Which of 10 crystals of space group C2/c has a band gap of 6.5 eV, within 0.2 eV? We calculate the band gap for one candidate at a time, with r2SCAN in VASP 6.6.1. The geometries are those relaxed with PBEsol, not with the method used for the values.

For all candidates the mean atomic mass is known in advance. Here it is:

| candidate | mean atomic mass (u) |
|---|---|
| GeO2 | 35 |
| KFeSe2 | 63 |
| Zr3HfO8 | 48 |
| GdNbSe4 | 94 |
| InCuO | 65 |
| LiAlSi2O6 | 19 |
| FeP4 | 36 |
| Co2NiSi6 | 38 |
| InAgO | 80 |
| Zn2Te3O8 | 49 |

Earlier data on crystals of space group C2/c show a trend. Those with a higher mean atomic mass mostly have a smaller band gap. We let this trend guide the search.

Candidate one is GdNbSe4. The calculation gives 0.0 eV. We need a higher value, so we move to a lower mean atomic mass. GeO2 has 35 u and gives 3.5 eV. Too low. LiAlSi2O6 has a lower mean atomic mass, 19 u. Its result is 6.4 eV. That matches the target of 6.5 eV, and we stop here after three runs.